Matching a required maximum atomic spin moment within crystals of two elements

Candidates are taken from 17 crystals of two elements and calculated one by one with VASP at the PBEsol level, until one has a maximum atomic spin moment within 0.1 μB of 1.9 μB.

The table lists the density of states near the Fermi level of every candidate, taken from earlier calculations.

| candidate | DOS within 0.2 eV of the Fermi level (states/eV per atom) |
|---|---|
| FeCo (Cm) | 0.8 |
| Co4Ir (I4/mmm) | 1.3 |
| Ni3Au (Pmmm) | 1.5 |
| NiPt2 (CdI2 type) | 1.6 |
| Ni3Pt (R-3m) | 1.6 |
| CoAg3 (Imm2) | 1.0 |
| Mn3Al (I4/mmm) | 1.0 |
| Fe3Ni5 (Pm) | 1.0 |
| Co3Pd (Cmmm) | 1.2 |
| CoPt (Imm2) | 1.1 |
| CuRh2 (I4/mcm) | 1.5 |
| CrNi3 (R-3m) | 1.5 |
| CoOs (CsCl type) | 1.7 |
| TmAl3 (Cu3Au type) | 2.6 |
| SrCo2 (cubic Laves) | 1.5 |
| Fe2Pt (I4/mmm) | 0.9 |
| Co2Pd (P-6m2) | 1.0 |

In earlier results for crystals of two elements, density of states near the Fermi level and maximum atomic spin moment mostly move in opposite directions: a higher density of states near the Fermi level means a smaller maximum atomic spin moment. This informs which candidate is tried. For SrCo2, the first candidate, the calculation gives 1.4 μB. Too low. Next candidate with a lower density of states near the Fermi level: Co3Pd (1.2 states/eV per atom), result 1.7 μB. The value is too low. CoPt, whose density of states near the Fermi level is lower at 1.1 states/eV per atom, is calculated next and gives 1.9 μB. The crystal sought has been found, after three runs.